**Screening of crystals of space group Cm that contain germanium for a given formation energy**

The aim was to find which of 15 crystals of space group Cm that contain germanium has a formation energy of −0.508 eV/atom, within 0.030 eV/atom. Candidates were calculated one after another using r2SCAN+rVV10 in the unnamed plane-wave code. For each candidate, the volume per atom has been calculated previously. The values are collected below.

| candidate | volume per atom (Å³) |
|---|---|
| Ti4SiGe3 | 17.0 |
| Co4SiGe3 | 12.6 |
| Ni2Pt2SiGe | 14.1 |
| Ge7SnS8 | 21.6 |
| Ir4SiGe3 | 15.8 |
| Ge7SnSe8 | 24.2 |
| Sc2Ge2Te4Se | 27.8 |
| Ge4TeSe2S | 24.3 |
| Ge2Bi2Te4Se | 31.6 |
| Pd2Pt2SiGe | 15.8 |
| Y2SiGeO7 | 13.5 |
| Ge3Sn5Te4 | 32.7 |
| Ge2Sb4Te7Se | 30.5 |
| Ge7SnTe4 | 28.7 |
| Ge2Sb2Te4Se | 30.1 |

Earlier results for crystals of space group Cm that contain germanium show that those with a larger volume per atom mostly have a higher formation energy. This trend guides the choice of candidates.

The first candidate was Ge7SnS8, with a formation energy of −0.364 eV/atom. The last result exceeded the target. We therefore moved to a smaller volume per atom and calculated Ti4SiGe3 (17.0 Å³), obtaining −0.504 eV/atom. It is therefore the crystal that was looked for. The search required two runs.